### The share of Co replaced by Mn required for a set formation energy in ZnCo3F8 (P2/m)

We seek the share of Co replaced by Mn at which ZnCo3F8 (P2/m) has a formation energy of -2.334 eV/atom, to within 0.020 eV/atom. The formation energy is calculated with PBE using VASP. Consider only 0, 33.3, 66.7 and 100 %, since runs at any other setting are not possible here.

The first run, at 33.3 %, gives -2.029 eV/atom. The first value lies above the target. A second run at 0 % is needed to find the direction, and it yields -1.875 eV/atom. A straight line through the last two runs reaches the target at about 99 %. The nearest available setting is 100 %, which gives -2.345 eV/atom. The value -2.345 eV/atom at 100 % satisfies the condition. The search ends after three runs.